# Selecting from crystals that contain tin by band gap

Which of 9 crystals that contain tin has a band gap of 2.82 eV, within 0.10 eV? The band gap is calculated with r2SCAN+rVV10 in the unnamed code, one candidate at a time. Already available for each candidate is its mean atomic mass, as follows.

```
candidate         mean atomic mass (u)
VMnSn2Se8 (P-1)                   81.3
SiGe4Sn2Pb (Pm)                   95.4
MnRu5Sn6 (C2/m)                  106.0
Sn4Se3S (P-1)                     93.0
TiSi3Sn2O12 (P2)                  31.2
SiSnS4 (P-4m2)                    45.8
CaZnSn2O4 (P4mm)                  50.9
HgSnSe2 (P-6m2)                  119.3
ZnSnS2 (P-6m2)                    62.1
```

The choice rests on earlier results for crystals that contain tin, in which a higher mean atomic mass mostly comes with a smaller band gap. The first calculation, for MnRu5Sn6, gives 0.00 eV. Too low, so the search moves to a lower mean atomic mass. CaZnSn2O4, at 50.9 u, gives 1.67 eV. The result is too low. Next is TiSi3Sn2O12, whose mean atomic mass is lower at 31.2 u, and it gives 4.00 eV. By a straight line through the last two results, the target lies at a mean atomic mass of roughly 41.2 u. Next is SiSnS4 (45.8 u), with a result of 1.68 eV. Going by the results so far and the rule that guided the search, the wanted crystal should have a mean atomic mass between 31.2 u and 45.8 u. None of the untried candidates lies in that range, so the search ends here. The closest result came from SiSnS4, with 1.68 eV.